For SiSn (zinc blende), at which share of Sn replaced by Ge does the Debye temperature come to 440.80 K within 6.00 K? This is settled by PET-OMat-S calculations in UPET. Only 0, 25, 50, 75 and 100 % are on offer as run settings.

At 25 % the calculation returns 328.13 K.

Too low so far. A second run at 0 % is needed to see which way to move. Result: 312.52 K.

The change was in the wrong direction, so 75 %, on the opposite side, is tried next. It gives 390.71 K.

Going the right way, though not yet far enough. At 100 % the result is 438.74 K.

This is within tolerance, so the answer is 100 %, giving 438.74 K against a target of 440.80 K. In all, four runs were needed.